## Finding the biaxial strain in the (0001) plane that gives HfVS4 (P-3m1) a chosen volume per atom

The volume per atom of HfVS4 (P-3m1) is to be brought to 19.38 Å³, within 0.05 Å³, by a suitable choice of biaxial strain in the (0001) plane. The calculations use PBE+D3(BJ) in VASP. Only the settings -2, -1, 0, +1 and +2 % are available for runs.

A first run is made at 0 %. It gives 18.94 Å³. It is known that stretching a crystal usually gives it more volume. As the value obtained so far is too low, the search moves to +2 %, and the result there is 19.49 Å³. Since the results at 0 % and +2 % are on opposite sides of the target, a run at +1 %, which lies in between, follows. It gives 19.22 Å³. The search ends without a match. The target, 19.38 Å³, lies between the results of the neighbouring settings +1 % and +2 %, and both miss it by more than the tolerance. The nearest is +2 % at 19.49 Å³, and linear interpolation places the target near +1.6 %.